# Adjusting the pressure to reach a set density in WMo6C7 (P-6m2)

The aim was to find the pressure for which WMo6C7 (P-6m2) has a density of 9.86 g/cm³, to a tolerance of 0.01 g/cm³. Calculations were carried out with revTPSS in VASP 6.6.1. Runs are available at 0, 2, 4 and 6 GPa and at no other settings.

The search started at 0 GPa, where the value obtained was 9.70 g/cm³. The next setting, 2 GPa, was selected on physical grounds: the value so far was too low, and pressure raises the density. This run gave 9.75 g/cm³. The last two results, joined by a straight line, point to about 6.4 GPa. A calculation at the nearest available setting, 6 GPa, gave 9.85 g/cm³. The result is within the tolerance, and no further runs were needed. In total the search took three runs.

For reference, the runs described above are summarised below in chronological order.

| pressure (GPa) | density (g/cm³) |
|---|---|
| 0 | 9.70 |
| 2 | 9.75 |
| 6 | 9.85 |